We want to find the pressure that brings the density of InNi2Sb (Immm) to 9.502 g/cm³, within 0.030 g/cm³. The density is calculated with PBE, using VASP. The available settings are limited to 0, 2, 4, 6 and 8 GPa, and no runs are possible between or beyond them.

The search begins at 6 GPa. The result is 9.381 g/cm³. So far the result is too low. It is known that pressure raises the density, and this points to 8 GPa as the next setting. That run gives 9.517 g/cm³. That is within the accepted range of the target, so the search finishes here.